### Adjustment of strain along [110] under uniaxial stress to reach a specified volume per atom for AlP (zinc blende)

The strain along [110] under uniaxial stress required for the volume per atom of AlP (zinc blende) to reach 20.91 Å³, within a tolerance of 0.01 Å³, is located by a series of PBE runs in VASP 6.6.1. No settings other than -0.5, 0, +0.5 and +1 % were available for the calculations.

At 0 %, a value of 20.86 Å³ is obtained.

The value obtained so far was too low. Since stretching a crystal usually gives it more volume, the search was moved to +0.5 %, where 20.91 Å³ was obtained. This result is within the tolerance, so the search was concluded.